## Search for a prescribed maximum zone-centre phonon frequency without LO shift among crystals that contain aluminium

Which of 10 crystals that contain aluminium has a maximum zone-centre phonon frequency without LO shift of 408 cm⁻¹, within 4 cm⁻¹? We calculate the maximum zone-centre phonon frequency without LO shift one candidate at a time with PBEsol in VASP.

For guidance, the mean atomic mass of each candidate is listed:

```
candidate          mean atomic mass (u)
Al2In2BiP3 (Pm)                      73
TaAl4W (P4/mmm)                      79
Al2Co (I4/mmm)                       38
Al2InSbP2 (Imm2)                     59
AlGa4As5 (I-4)                       68
TiAl6W (P4/mmm)                      49
Al5InAs6 (Pmm2)                      58
GaAlP2 (P3m1)                        40
ScAlNi2 (Heusler)                    47
Al7Sb2As2P3 (R3m)                    48
```

The choice is guided by earlier results for crystals that contain aluminium: those with a higher mean atomic mass mostly have a lower maximum zone-centre phonon frequency without LO shift.

For TaAl4W, the first candidate, the maximum zone-centre phonon frequency without LO shift is 344 cm⁻¹. The value is too low. Al2InSbP2, with a lower mean atomic mass (59 u), gives 424 cm⁻¹. To lower the result, the next candidate has a higher mean atomic mass: AlGa4As5 at 68 u, yielding 346 cm⁻¹. No untried candidate has a mean atomic mass between 59 u and 68 u, the interval implied by the results so far and by the rule guiding the search. The search therefore ends without a match. The closest result is 424 cm⁻¹, for Al2InSbP2.